**Bi2Te2Se (R-3m): strain along [11-20] under uniaxial stress required for a specified volume per atom**

Calculations with HSE06+D3 in VASP 6.6.1 are used to find the strain along [11-20] under uniaxial stress at which Bi2Te2Se (R-3m) has a volume per atom of 33.02 Å³, within 0.02 Å³. Runs are available only at the following settings: 0, +1.5, +3 and +4.5 %.

Starting at +1.5 %, the run returns 32.69 Å³.

The result is too low, and because stretching a crystal usually gives it more volume, the search moves to +3 %. This run gives 32.86 Å³.

A straight line through the last two runs reaches the target at about +4.4 %. The nearest available setting is +4.5 %, which gives 33.03 Å³.

This is within the tolerance of the target, and the search ends after three runs.